The question addressed here is which of 14 crystals of two elements has a maximum atomic spin moment of 1.892 μB, within 0.090 μB. The maximum atomic spin moment is calculated with r2SCAN+rVV10 in the unnamed plane-wave code, one candidate at a time. The calculations were performed on structures relaxed beforehand with PBE. The following table lists the density of states near the Fermi level of the candidates, taken from earlier calculations.

```
candidate  structure  DOS within 0.2 eV of the Fermi level (states/eV per atom)
FeNi          P4/mmm                                                      0.595
Co3Ge2         P-6m2                                                      0.871
CoRh         WC type                                                      0.786
Ni3Ru           R-3m                                                      1.408
Co9Cu           Amm2                                                      0.735
Ni3Sb           R-3m                                                      0.860
Fe2O3           R-3c                                                      0.573
Fe4Ni           I4/m                                                      0.622
Co2Cu         I4/mmm                                                      0.752
Co9Ag           Amm2                                                      0.724
Co3Mo       P6_3/mmc                                                      0.671
Ni3Ir           R-3m                                                      1.175
Ni2Cu         I4/mmm                                                      1.060
FeNi3           Pmmn                                                      0.698
```

The choice is guided by earlier results for crystals of two elements, in which those with a higher density of states near the Fermi level mostly have a smaller maximum atomic spin moment. For Ni3Ru, the first candidate, the calculated maximum atomic spin moment is 0.854 μB. This is too low, so a crystal with a lower density of states near the Fermi level is taken next: Ni2Cu, whose density of states near the Fermi level is 1.060 states/eV per atom. It gives 0.721 μB. The result for Ni2Cu moved away from the target, contrary to the rule of thumb, so the density of states near the Fermi level is evidently not the only factor. The search continues. Since the value is too low, a candidate with a lower density of states near the Fermi level follows, namely Co2Cu with 0.752 states/eV per atom. The calculation gives 1.892 μB. Having reached the target after three runs, the search ends with this crystal.